Calculations with PBEsol, run in VASP, were set up to find the share of In replaced by Ga at which the mean nearest-neighbour distance of InAs (wurtzite) reached 2.4970 Å, give or take 0.0090 Å. Only a fixed set of settings was available for the simulations: 0, 25, 50, 75 and 100 %.

At 0 %, the starting point, the result was 2.6363 Å. The first run had used the setting at one end of the range, and its value came out too high. That left only settings on one side, so the next run used 50 %, which gave 2.5032 Å. That settled it. The result lay within the tolerance, and two runs had been enough.